The aim was to find the thickness of a film with (010) faces at which the density of states near the Fermi level of Nb2AsP (Imm2) reached 0.442 states/eV per atom within 0.030 states/eV per atom. This was determined from PBEsol calculations in the unnamed code. The grid of settings comprised 5.1, 8.5, 11.9 and 15.3 Å only.

At 11.9 Å, the initial calculation yielded 0.533 states/eV per atom.

The result exceeded the target. With only one point available, the direction of change was unknown, and a further run at 5.1 Å gave 1.051 states/eV per atom.

The last step had moved in the wrong direction, so the next run was made on the other side, at 15.3 Å. It gave 0.432 states/eV per atom.

The value was within the tolerance, and the search was complete after three runs.